Worked example: choosing from films with (100) faces by ionisation energy

Here we search 12 films with (100) faces for an ionisation energy of 5.236 eV, allowing 0.100 eV either way. Every calculation is a PBEsol run in VASP 6.6.1, made for one candidate before moving on. We begin with the band gap of each candidate, known from previous calculations and set out below.

| candidate | crystal structure | film | band gap (eV) |
|---|---|---|---|
| Pb5TeSe2S2(100) | I4mm | 8.6 Å | 0.752 |
| Mg2Sn3O8(100) | C2/m | 9.9 Å | 2.643 |
| GaIn4As5(100) | I-4 | 19.0 Å | 0.701 |
| AlIn2Sb2As(100) | Imm2 | 8.8 Å | 0.791 |
| GaIn2As2N(100) | Imm2 | 7.7 Å | 0.789 |
| GeSnO4(100) | P-42_1m | 4.6 Å | 2.515 |
| ZrO2(100) | P4_2/nmc | 9.0 Å | 3.024 |
| BaCaCu2O3(100) | – | 13 Å, Ca at the surface | 1.467 |
| TaPO5(100) | P4/nmm | 16.2 Å | 2.623 |
| YSc2InN4(100) | I-4m2 | 11.6 Å | 0.976 |
| BaSeS3(100) | P2_1/m | 16.3 Å | 1.086 |
| Cd3Hg2Te5(100) | I-4m2 | 4.6 Å | 1.479 |

Earlier results for films with (100) faces show that those with a larger band gap mostly have a higher ionisation energy. We use this to guide the choice.

We begin with BaSeS3(100), and its ionisation energy is found to be 4.785 eV. That is too low, so we turn to a crystal with a larger band gap: BaCaCu2O3(100), whose band gap is 1.467 eV. It gives 4.012 eV. This result for BaCaCu2O3(100) runs against the rule of thumb, showing that other things besides the band gap matter. The search continues. Since the value is too low, we choose TaPO5(100), with a larger band gap of 2.623 eV, and obtain 7.667 eV. That is too high, so we turn to a crystal with a smaller band gap: Cd3Hg2Te5(100), whose band gap is 1.479 eV. It gives 5.208 eV. This crystal is therefore the one we wanted, found after four runs.